### Adjusting the biaxial strain in the (001) plane to reach a required band gap of BaYSe2F (P4/mmm)

A band gap of 2.66 eV, within 0.01 eV, is targeted for BaYSe2F (P4/mmm) by varying the biaxial strain in the (001) plane. All runs were made in the unnamed code with HISS. Geometries were taken from a previous relaxation with r2SCAN. Runs can only be performed at the following settings: -3, -2, -1 and 0 %.

Starting at -3 %, the result is 2.62 eV. A result that is too low at the edge of the range leaves only one direction open. Accordingly, -2 % was chosen next, giving 2.67 eV. The target of 2.66 eV is thus met within tolerance, and the search stops here. An interpolation between the calculated points places exactly 2.66 eV at roughly -2.20 %.